Our question: which of 12 crystals of the Cu3Au type has a Young's modulus of 96.1 GPa, within 5.0 GPa? We calculate the Young's modulus for one candidate at a time, with EAM in LAMMPS.

Earlier calculations give the mean nearest-neighbour distance of each candidate. They are listed below.

| candidate | mean nearest-neighbour distance (Å) |
|---|---|
| CoPd3 | 2.7028 |
| Cu3Pd | 2.6166 |
| AuPt3 | 2.8365 |
| AlCo3 | 2.4017 |
| AlNi3 | 2.4983 |
| Co3Cu | 2.5182 |
| CoAg3 | 2.8064 |
| Ni3Pd | 2.5711 |
| FePt3 | 2.7001 |
| Ni3Pt | 2.5299 |
| Ag3Au | 2.8756 |
| AlAg3 | 2.8784 |

For crystals of the Cu3Au type, past results show a trend. When the mean nearest-neighbour distance is larger, the Young's modulus is mostly lower. We let this guide the search.

Our first calculation is for CoPd3. It gives 169.7 GPa. Since the value exceeds the target, the next candidate should have a larger mean nearest-neighbour distance. This is AuPt3, at 2.8365 Å, which yields 130.2 GPa. Above the target, so the next candidate should have a larger mean nearest-neighbour distance. AlAg3, at 2.8784 Å, gives 82.8 GPa. A linear estimate gives a mean nearest-neighbour distance of about 2.8666 Å. We choose Ag3Au, whose mean nearest-neighbour distance of 2.8756 Å is the closest remaining. The calculation gives 93.4 GPa. That is our crystal. In total we made four runs.